For ZrHf3N4 (I4/mmm), we look for the share of N replaced by C giving a lattice parameter c of 9.094 Å, accepting results within 0.004 Å. The calculations use PET-OMAD-S in UPET. Only the settings 0, 6.25, 12.5 and 25 % are available for runs in this workflow.

We start at 6.25 %, which gives 9.035 Å. The result falls short of the target. To establish the direction, a further run is made at 25 %, returning 9.092 Å. This meets the target of 9.094 Å within the tolerance, which concludes the search.